Search over share of In replaced by Ga for a target maximum zone-centre vibration frequency in InSe (R3m)

Below, the share of In replaced by Ga is varied for InSe (R3m) until its maximum zone-centre vibration frequency lies within 3 cm⁻¹ of 250 cm⁻¹. The calculations were done in UPET with PET-OMat-S+D3(BJ). Calculations are available only at the following settings: 0, 25, 50, 75 and 100 %.

We start at 50 %, which gives 259 cm⁻¹.

Too high. Since one point says nothing about the direction, we make a second run at 75 %, which gives 286 cm⁻¹.

The change went the wrong way, so we reverse and run at 0 %, which yields 221 cm⁻¹.

A linear estimate from the last two runs puts the target near 33 %. We use the closest available setting, 25 %, and get 251 cm⁻¹.

The result lies within the tolerance, and no further runs are needed.